Sought is the biaxial strain in the (11-20) plane that brings the strain normal to the plane of ScGaN2 (P3m1) to −0.7 %, to within 0.2 %, as calculated with BLYP in SIESTA. Runs can be done only at -2, -1, +1 and +2 %.

The first run, at +2 %, gives −1.4 %. So far the result is too low, and a crystal that is stretched in a plane usually gets thinner across it. This points to −1 % as the next setting. It gives 0.9 %. The straight line through the last two points meets the target near +1.1 %. Next, then, is +1 %, with −0.7 %. The search therefore ends here, after three runs, with a result close enough to −0.7 %.